**Using the biaxial strain in its plane to bring the film height of WSeS (single layer) to a wanted value**

Using the chgnet package and CHGNet 0.3.0, we search for the biaxial strain in its plane at which WSeS (single layer) reaches a film height of 3.21 Å within 0.01 Å. Calculations are available only at the following settings: -1.6, -0.8, 0, +0.8 and +1.6 %.

The first run, at 0 %, gives 3.26 Å. This is too high. With one point we cannot tell which way to go, so a second run is made at +0.8 %. It gives 3.24 Å.

A straight line through the last two runs reaches the target at about +2.00 %. The nearest available setting is +1.6 %, which gives 3.22 Å. Since this result is within the tolerance of the target, no further run is needed.